The aim is to find, among 10 crystals that contain sulfur, a crystal whose density is 7.264 g/cm³ to within 0.100 g/cm³. The density was computed with PBE+D3(BJ) in the unnamed code, one candidate at a time.

For all candidates, the mean atomic mass is already known. The values are given in the following table.

```
candidate   structure  mean atomic mass (u)
NbSeS           P-6m2                    68
ZrSnSe2S2        P3m1                    72
WTeS               Pm                   114
W4MoSn3S16      P-6m2                    71
ZrHfS4           C2/m                    66
Bi2Sb2Te5S         Pm                   133
HfSnS4          P-3m1                    71
CdHgTeS          P3m1                   118
Zr3HfS8         P-3m1                    59
Ti4Se3S5         P3m1                    49
```

Among crystals that contain sulfur, a higher mean atomic mass mostly goes with a higher density, according to earlier results. This guides which candidate to try next.

For the first candidate, Zr3HfS8, the calculation yields a density of 4.502 g/cm³.

The value lies below the target. A crystal with a higher mean atomic mass is therefore next: WTeS, whose mean atomic mass is 114 u. It gives 9.098 g/cm³.

This is above the target, so we turned to ZrSnSe2S2, whose mean atomic mass of 72 u is lower. Its result is 5.027 g/cm³.

The search did not yield a suitable crystal for the target of 7.264 g/cm³. Based on the values obtained and the rule used to choose candidates, such a crystal should have a mean atomic mass between 72 u and 114 u. There is no untried candidate in this range. The nearest value was that of WTeS, 9.098 g/cm³.